At which share of P replaced by N does the lattice parameter a of In2AsP (R3m) reach 4.15 Å, within 0.02 Å? Calculations with PET-OMAD-S in UPET answer this. We can run at 0, 25, 50, 75 and 100 %. No other settings are possible.

We start at 100 %. The result is 3.86 Å. The first run sat at the edge of the available settings. Its value came out too low. All remaining candidates lie on one side, and 75 % is next. It yields 3.97 Å. A straight line through the two latest points suggests 34 %. Running at 25 %, as close as the settings allow, gives 4.15 Å. This falls within the tolerance of the target value, 4.15 Å. The search ends after three runs.